Choosing the strain along [11-20] under uniaxial stress for a desired minimum direct gap in MoS2 (P6_3/mmc)

Using LDA as run in GPAW, calculations are performed for MoS2 (P6_3/mmc) at several values of the strain along [11-20] under uniaxial stress until its minimum direct gap lies within 0.007 eV of 1.801 eV. Runs can be carried out only at -1, 0, +1 and +2 %, so the answer has to be found among these settings.

The initial run is made at 0 % and gives 1.755 eV.
This is too low, and a single run does not show which way the setting should move, so a second run is made at +2 %. It gives 1.659 eV.
Drawing a straight line through the last two runs places the target near -1.0 %. The closest setting that can be used is -1 %, and there the result is 1.799 eV.
This is within the tolerance, and the search ends here after three runs.